Here we search 14 crystals of space group Cmm2 for one with a mean nearest-neighbour distance of 2.42 Å, accepting a deviation of 0.03 Å. The calculations, made one candidate at a time, use r2SCAN in VASP. We already know the mean atomic mass of all candidates. It is listed below.

| candidate | mean atomic mass (u) |
|---|---|
| Al3InSb2As2 | 73.6 |
| HfTiV2Se8 | 80.0 |
| HfTiV2O8 | 38.0 |
| Ir2RuWO8 | 66.4 |
| Si5Ge3 | 44.8 |
| TaVIr2O8 | 62.0 |
| Hf2NbFeO8 | 52.8 |
| TaFeO4 | 50.1 |
| In8Te6SeS | 112.2 |
| HfTiV2S8 | 48.7 |
| MgSn2O3 | 51.6 |
| TiVW2S8 | 60.2 |
| Si5Sn3 | 62.1 |
| SiGe7 | 67.1 |

It helps to know a trend seen in earlier results for crystals of space group Cmm2: a higher mean atomic mass usually comes with a larger mean nearest-neighbour distance. We rely on this trend when picking candidates.

The first candidate is Al3InSb2As2, with a calculated mean nearest-neighbour distance of 2.56 Å. The result lies above the target. We therefore turn to Ir2RuWO8, which has a lower mean atomic mass of 66.4 u, and obtain 1.95 Å. The last two results define a straight line, which reaches the target at a mean atomic mass of approximately 71.9 u. The remaining candidate nearest to this is SiGe7, with 67.1 u, and it gives 2.42 Å. With this result we have found the crystal we were looking for, and no further candidates need to be examined.